For BaTiF6 (R-3m), we vary the strain along [11-20] under uniaxial stress and calculate the volume per atom with PBEsol in the unnamed code until it meets 14.205 Å³, within 0.010 Å³. We can run calculations only at -1.2, 0, +1.2 and +2.4 %.

Starting at 0 %, the calculation gives 14.126 Å³. The current result is too low, and stretching a crystal usually gives it more volume. The next run therefore uses +1.2 % and yields 14.206 Å³. This lies within the tolerance of the target, so the search ends here.